### Biaxial strain in the (001) plane required for a target minimum direct gap of AgAuS (Fddd)

At which biaxial strain in the (001) plane does the minimum direct gap of AgAuS (Fddd) reach 1.31 eV, within 0.01 eV? Calculations with PBE in SIESTA 5.4.2 answer this. The structures used here are those relaxed with PBEsol. The accessible settings are limited to -2.4, -1.2, 0, +1.2 and +2.4 %.

At 0 %, the first result is 1.25 eV.

Too low. One run gives no direction, so a second is made at -2.4 %: 1.31 eV. This meets the target within the tolerance, and no further runs are needed.